At which thickness of a film with (001) faces does the minimum direct gap of BaSe (rock salt) reach 3.94 eV, within 0.02 eV? Calculations with GLLB-SC in GPAW 26.7.0 answer this. The structures entering these calculations are those obtained earlier by relaxation with PBEsol. Calculations can be done at 6.6, 9.8, 13.1 and 16.4 Å and at no other setting.

Starting at 13.1 Å, the result is 3.98 eV.
The value is too high. Since a single run does not show the direction, a second one follows at 9.8 Å and gives 4.03 eV.
Since the last step moved away from the target, the next run is at 16.4 Å, on the opposite side, and yields 3.94 eV.
This agrees with 3.94 eV to within the tolerance, and the search is complete.